This search looks for a crystal with a formation energy of -0.91 eV/atom, within 0.10 eV/atom, among 15 crystals of space group I-42m. Each candidate in turn gets an LDA calculation in GPAW 26.7.0. For each candidate, earlier calculations supply the volume per atom, shown in the table that follows.

```
candidate,volume per atom (Å³)
ZnCu2SiSe4,20.143
GaCu2BS4,15.601
In4As3P,26.530
Ag2HgSiTe4,29.428
Cu2ZnSnS4,18.788
Li2ZnSnS4,20.035
ZnCu2GeTe4,25.606
KNb2BiO6,12.366
ZnCu2GeSe4,20.747
ZnCu2GeS4,17.674
LuYAl2O6,9.646
InB3P4,14.005
Mg2AlAgSe4,24.298
Au2HgSiSe4,24.397
CdAu2SnS4,22.965
```

The choice follows a trend in earlier results for crystals of space group I-42m: where the volume per atom is larger, the formation energy is mostly higher as well. A calculation on In4As3P opens the search and returns -0.22 eV/atom. To bring the result down toward the target, we choose a smaller volume per atom: CdAu2SnS4 with 22.965 Å³, giving -0.28 eV/atom. Since the value is too high, the next choice is Li2ZnSnS4, with a smaller volume per atom of 20.035 Å³. The calculation returns -0.98 eV/atom. This meets the target of -0.91 eV/atom, and the search stops after three runs.